Selection among crystals that contain aluminium by effective hole mass

The task is to find which of 15 crystals that contain aluminium has an effective hole mass of 1.43 mₑ, within 0.04 mₑ. The effective hole mass is calculated for one candidate at a time with LDA in GPAW. Structural relaxation preceded the calculations and was carried out with r2SCAN.

The table below lists the band gap of each candidate, taken from earlier calculations.

| candidate | structure | band gap (eV) |
|---|---|---|
| Al2Ga2SbAs2P | Ama2 | 0.622 |
| InAlN2 | Pca2_1 | 1.572 |
| Al3Sb2As | I-4m2 | 0.854 |
| AlInCdTe4 | I-4 | 1.181 |
| Al3In2As4P | Cm | 0.821 |
| YAlAs2 | P3m1 | 0.744 |
| YAlO3 | R-3c | 4.959 |
| AlGa3O6 | R3 | 3.437 |
| Sc2AlGaAs4 | Amm2 | 0.462 |
| AlTlCdTe4 | I-4 | 0.541 |
| AlGa2P3 | Cm | 1.526 |
| AlGaIn2S6 | P1 | 1.247 |
| AlGaInBP4 | Pm | 0.598 |
| AlIn3As2P2 | Cmm2 | 0.453 |
| Al6SbAs3P2 | Cm | 1.034 |

For crystals that contain aluminium, earlier results indicate that the effective hole mass is mostly larger where the band gap is larger. This trend is used to select the next candidate.

Starting with AlIn3As2P2, the calculated effective hole mass is 0.11 mₑ.

This is below the target, so a crystal with a larger band gap is taken next: AlGa3O6, with a band gap of 3.437 eV. It gives 1.44 mₑ.

The value is within the tolerance of the target, so this is the crystal that was looked for, and two runs were needed.